I wanted to find the pressure at which NiSi2 (fluorite) had a lattice parameter a of 5.4011 Å, to within 0.0050 Å, and ran PBE calculations in CP2K 2026.2 to find it. Runs were possible at 0, 2, 4, 6 and 8 GPa and at no other settings.

At 0 GPa, the first result was 5.4481 Å. The result so far was too high, and pressure usually shortens the lattice parameters. That pointed to 4 GPa as the next setting, which gave 5.3996 Å. Since that was close enough to 5.4011 Å, no further runs were needed.